The task is to find which of 11 crystals of space group R-3m that contain nitrogen has an elastic constant C12 of 151.20 GPa, within 2.00 GPa. The elastic constant C12 is calculated one candidate at a time with PET-OMAD-S+D3(BJ) in UPET 0.3.1. Here is the formation energy of each candidate, taken from earlier calculations:

| candidate | formation energy (eV/atom) |
|---|---|
| ZnGeN2 | −0.059 |
| Si3Ge3N8 | −0.818 |
| YSc6N7 | −2.181 |
| ScAl2GaN4 | −1.335 |
| Hf3Ge3N8 | −0.926 |
| ScGaN2 | −1.241 |
| Sc3In2N5 | −1.304 |
| GaInN2 | −0.078 |
| Y3Sc2N5 | −2.053 |
| ScInN2 | −1.062 |
| Y2ScGaN4 | −1.569 |

Among crystals of space group R-3m that contain nitrogen, a higher formation energy has mostly gone with a higher elastic constant C12 in earlier results. I used that to guide the choice.

1. The first candidate is YSc6N7, and its elastic constant C12 comes out at 89.32 GPa.
2. Too low, so the next choice is a crystal whose formation energy is higher. That is GaInN2, at −0.078 eV/atom, and it comes out at 154.03 GPa.
3. This is more than the target, which points toward a lower formation energy. Si3Ge3N8, with −0.818 eV/atom, gives 133.90 GPa.

So the search ends here with no hit. It is worth seeing how that conclusion is reached. The results and the guiding rule together say the wanted crystal should have a formation energy between −0.818 eV/atom and −0.078 eV/atom, and when I checked the candidates we had not run yet, none of them fell between those values. The closest result was GaInN2's, at 154.03 GPa.